The target was a shortest interatomic distance of 2.186 Å, within 0.001 Å, for Be (hcp), to be reached by choosing the biaxial strain in the plane normal to [001]. The calculations were done with PBEsol in the unnamed code. Runs were possible only at -3, -2.5, -2, -1, -0.5, 0, +0.5, +1, +1.5, +2, +2.5 and +3 %.

A first run was made at 0 %, giving 2.205 Å. The value so far was too high. Since stretching a crystal usually moves its atoms apart, the next run used -2 %, which gave 2.190 Å.

From the last two runs, a linear estimate placed the target near -2.53 %. The closest setting that could be used was -2.5 %, where the value was 2.186 Å. Since this lay within the tolerance, the search was complete.

The table below lists all runs described above, in the order in which they were made.

| strain (%) | shortest distance (Å) |
|---|---|
| 0 | 2.205 |
| -2 | 2.190 |
| -2.5 | 2.186 |